Tuning the density of ZnSe (zinc blende) by biaxial strain in the (111) plane

The question here concerns ZnSe (zinc blende): for what biaxial strain in the (111) plane is its density equal to 5.433 g/cm³, within 0.010 g/cm³? I address it with PET-OMat-S+D3(BJ), as implemented in UPET 0.3.1. Calculations are available only at the following settings: -2, -1, 0, +1 and +2 %.

A first calculation at 0 % yields 5.286 g/cm³. The search has so far produced a value that is too low. As stretching a crystal usually lowers its density, the setting to try next is −1 %. Its result is 5.358 g/cm³. A straight line through the last two runs reaches the target at about −2.0 %. The nearest available setting is −2 %, and there I obtain 5.431 g/cm³. This lies within the tolerance of the target, so I end the search here, after three runs.